At what strain along [001] under uniaxial stress does the mean nearest-neighbour distance of Al3Ga4InN8 (Cm) come to 1.953 Å, within 0.001 Å? This is settled by calculations with SevenNet-0 in SevenNet. Calculations are available only at 0, +1, +2 and +3 %.

Starting at +2 %, the result is 1.950 Å.
The result is too low, and because stretching a crystal usually moves its atoms apart, the search moves to +3 %, where the value is 1.953 Å.
This lies within the tolerance, and the search ends after two runs.